### Matching a wanted band gap among crystals of three elements

Goal: find which of 11 crystals of three elements has a band gap of 1.8 eV, within 0.2 eV. Candidates are calculated one at a time with HSE06 in the unnamed code. The mean atomic mass of each candidate is already known:

\begin{tabular}{lr}
\hline
candidate & mean atomic mass (u) \\
\hline
BaHCl (P4/nmm) & 58 \\
BaSnO3 (cubic perovskite) & 61 \\
LiTlSe2 (P-4m2) & 92 \\
CdAl2O4 (spinel) & 33 \\
Al2GaP3 (Imm2) & 36 \\
LaAlO3 (R-3c) & 43 \\
GaGeTe (R-3m) & 90 \\
CsPbI3 (cubic perovskite) & 144 \\
BaBrF (P4/nmm) & 79 \\
CdGeAs2 (I-42d) & 84 \\
BaZrS3 (Pnma) & 65 \\
\hline
\end{tabular}

Among crystals of three elements, a higher mean atomic mass has mostly gone with a smaller band gap in earlier results, and the choice follows this.

The first candidate is LiTlSe2, with a band gap of 1.2 eV.

This is too low, so next is a crystal with a lower mean atomic mass: CdGeAs2, with 84 u. It gives 0.5 eV.

With CdGeAs2, the value moved away from the target despite the guide, so mean atomic mass does not account for everything. Further candidates follow. Since the value is too low, we pick BaSnO3, whose mean atomic mass is lower at 61 u. The result is 2.6 eV.

A straight line through the last two results meets the target at a mean atomic mass of about 70 u, so we calculate BaZrS3, the nearest remaining at 65 u, and get 1.8 eV.

With the target, 1.8 eV, met, this is the crystal sought. The search ends after four runs.